Among 10 films with (001) faces that contain silicon, is there one whose work function comes to 3.651 eV, within 0.050 eV? The work function of each candidate is worked out in turn, using PBEsol in Quantum ESPRESSO.

The table that follows sets out the mean nearest-neighbour distance for each candidate, taken from earlier calculations.

<table>
<tr><th>candidate</th><th>crystal structure</th><th>film</th><th>mean nearest-neighbour distance (Å)</th></tr>
<tr><td>NiSi(001)</td><td>Pnma</td><td>8.3 Å</td><td>2.256</td></tr>
<tr><td>HfPdSi(001)</td><td>Pnma</td><td>7.5 Å</td><td>2.550</td></tr>
<tr><td>HfSi2(001)</td><td>Cmcm</td><td>5.5 Å</td><td>2.524</td></tr>
<tr><td>SrLa3Si4(001)</td><td>–</td><td>12 Å, Sr at the surface</td><td>2.748</td></tr>
<tr><td>PtSi(001)</td><td>Pnma</td><td>5.9 Å</td><td>2.403</td></tr>
<tr><td>CaSi(001)</td><td>–</td><td>10 Å, Ca at the surface</td><td>2.724</td></tr>
<tr><td>Ru2SiGe(001)</td><td>P2_1</td><td>14.3 Å</td><td>2.396</td></tr>
<tr><td>La3YSi4(001)</td><td>–</td><td>12 Å, Y at the surface</td><td>2.754</td></tr>
<tr><td>In2Si13(001)</td><td>–</td><td>10 Å, In at the surface</td><td>2.489</td></tr>
<tr><td>ZrPtSi(001)</td><td>Pnma</td><td>11.3 Å</td><td>2.551</td></tr>
</table>

The choice is guided by what earlier results show for films with (001) faces that contain silicon: those with a larger mean nearest-neighbour distance mostly have a smaller work function.

The first candidate is HfSi2(001), with a work function of 4.404 eV. To bring the value down, the next choice has a larger mean nearest-neighbour distance: La3YSi4(001), at 2.754 Å, giving 3.654 eV. With that result, the search has found its crystal, after two runs.